For AlInSbAs (R3m), we search for the strain along [0001] under uniaxial stress that gives a volume per atom of 29.685 Å³ within 0.010 Å³. The calculations use PBE in VASP. The available settings are -1.5, -1, -0.5 and 0 %, and no others.

Our first run uses -1.5 % and returns 29.595 Å³.

The current result is too low. It is known that stretching a crystal usually gives it more volume. The search accordingly steps to -0.5 %, where the value becomes 29.764 Å³.

The last two runs, joined by a straight line, point to about -0.97 %. At -1 %, the nearest available setting, the result is 29.679 Å³.

The value falls within the tolerance, and the search concludes here.